This part asks at which strain along [11-20] under uniaxial stress the volume per atom of Zn4CdSeS4 (R3m) comes to 21.82 Å³, with a tolerance of 0.02 Å³. To answer this, calculations were run with MACE-MPA-0 in MACE. It should be kept in mind that runs are possible only at -3.6, -2.4, -1.2 and 0 %.

The value at 0 %, the first setting tried, is 22.06 Å³. The current result is too high. From physics it is known that stretching a crystal usually gives it more volume. Following this, the next run used −1.2 % and gave 21.95 Å³. A straight line through the last two runs reaches the target at about −2.6 %. The nearest setting available is −2.4 %, which gives 21.83 Å³. This is within the tolerance of the target, so the search ends here.